**A target mean nearest-neighbour distance and where to find it among crystals of space group C2**

Which of these 14 crystals of space group C2 has a mean nearest-neighbour distance of 2.13 Å, within 0.03 Å? The mean nearest-neighbour distance is calculated for one candidate at a time with PET-OMat-S+D3(BJ) in UPET. The mean atomic mass of every candidate is already known and listed below.

<table>
<tr><th>candidate</th><th>mean atomic mass (u)</th></tr>
<tr><td>Li6HS2Br</td><td>18.7</td></tr>
<tr><td>Li6HS2I</td><td>23.4</td></tr>
<tr><td>AlGaCl6</td><td>38.7</td></tr>
<tr><td>In5As3P2</td><td>86.1</td></tr>
<tr><td>Al3GaBi2Sb2</td><td>101.5</td></tr>
<tr><td>BaLaBiCl8</td><td>69.9</td></tr>
<tr><td>Li6HS2Cl</td><td>14.2</td></tr>
<tr><td>Cd6TeS5</td><td>80.2</td></tr>
<tr><td>Si3GeO8</td><td>23.7</td></tr>
<tr><td>Ga2Cu2SeS3</td><td>55.2</td></tr>
<tr><td>AlGa3Cd2Se8</td><td>78.1</td></tr>
<tr><td>Te2Se</td><td>111.4</td></tr>
<tr><td>SiGe7Sn2C10</td><td>44.7</td></tr>
<tr><td>La2TaNbO8</td><td>56.6</td></tr>
</table>

In earlier results for crystals of space group C2, the mean nearest-neighbour distance was mostly larger where the mean atomic mass was higher. This helps decide which candidate to try.

1. First up is In5As3P2, with a mean nearest-neighbour distance of 2.58 Å.
2. The result is too high. We move to AlGaCl6, whose mean atomic mass is lower at 38.7 u, and get 2.34 Å.
3. That is too high, so next is a crystal with a lower mean atomic mass. This is Li6HS2Br, at 18.7 u, and it gives 2.11 Å.

Li6HS2Br meets the target with 2.11 Å, after three runs.